**Search among crystals that contain sulfur for a crystal with the wanted band gap**

The question is which of 12 crystals that contain sulfur has a band gap of 0.851 eV, to within 0.060 eV. The band gap is calculated for one candidate at a time with PBE+D3(BJ) in GPAW. These runs used structures relaxed previously with PBE.

For guidance, the known mean atomic mass of each candidate:

```
candidate    structure  mean atomic mass (u)
Zn2SeS            P3m1                 60.45
KInCuS3           Imm2                 52.27
Lu2CdS4         spinel                 84.37
ZnPb4Se4S4         R3m                102.95
MgCdS2            P3m1                 50.21
Zn7HgS8             Pm                 57.17
K2Hg3Ge2S8          C2                 72.11
Sn2TeS3           Ima2                 76.87
InCuTeS     I2_12_12_1                 84.51
Hg4SeS3           Amm2                122.19
Zn2TeS           P-4m2                 72.60
NaS              P-62m                 27.52
```

Earlier results for crystals that contain sulfur show that those with a higher mean atomic mass mostly have a smaller band gap, which guides the choice here.

A first run on ZnPb4Se4S4 returns a band gap of 0.000 eV.

As the result is below the target, the next candidate should have a lower mean atomic mass. Zn2TeS, at 72.60 u, comes out at 0.897 eV.

This crystal meets the target of 0.851 eV, so no further candidates need checking.